Here there are 9 crystals of space group Pm that contain chlorine, and the goal is the one whose Young's modulus comes to 23.9 GPa, within 0.7 GPa. Each candidate is calculated separately with PET-MAD-S 1.6, using UPET 0.3.1. From earlier calculations we already know the formation energy of each candidate, which is listed here:

| candidate | formation energy (eV/atom) |
|---|---|
| Cd4AsPCl2 | -0.522 |
| Na8Tl2Br2ClF7 | -2.366 |
| Ba4ClF7 | -3.981 |
| Sc2Br3Cl3 | -2.190 |
| CsRbGe2Cl6 | -1.530 |
| Y2Br3Cl3 | -2.449 |
| Ca4Cl5F3 | -3.242 |
| CsSrBr2Cl | -2.476 |
| Ca4BrClF6 | -3.806 |

What guides the choice is a trend in earlier results for crystals of space group Pm that contain chlorine: where the formation energy is higher, the Young's modulus is mostly lower.

First up is Ba4ClF7, which gives 26.8 GPa. The result is too high, so a crystal with a higher formation energy comes next: Ca4BrClF6, with a formation energy of -3.806 eV/atom. It gives 58.7 GPa. The rule of thumb let us down with Ca4BrClF6, whose result moved away from the target. The formation energy is only part of the picture, and we continue. We're above the target, so we pick Cd4AsPCl2, whose formation energy of -0.522 eV/atom is higher. That gives 23.8 GPa. This is the one we wanted, and the search ends after three runs.